We look for the strain along [001] under uniaxial stress at which CaS (rock salt) has a band gap of 2.787 eV. A result within 0.004 eV of this counts as a match. All runs use r2SCAN+rVV10 in VASP. The settings available to us are limited to -2, -1, 0, +1 and +2 %, so the search has to stay within these values.

The first run, at −2 %, gives 2.696 eV.

With 0 %, the next run gives 2.761 eV. We chose this setting because the first run, made at one end of the range, gave a value that was too low, which leaves only the settings on one side.

A straight line through the last two runs reaches the target at about +0.8 %. The nearest setting available is +1 %, and it gives 2.772 eV.

The last two runs define a straight line, and that line reaches the target near +2.4 %. The closest setting on offer is +2 %. It gives 2.785 eV.

We have reached 2.787 eV within the tolerance, and the search ends here.